Our goal: tune the share of Ta replaced by V until the lattice parameter c of TaC (rock salt) comes to 4.471 Å, to within 0.020 Å. Each run is a PBE calculation done in VASP 6.6.1. The list of possible settings is short: 0, 33.3, 66.7 and 100 %. Nothing outside that list can be run.

First we try 33.3 %. The result is 4.403 Å. That falls short of the target. Since one run can't show the direction, we also try 0 %, which gives 4.481 Å. Close enough, so no further runs are needed.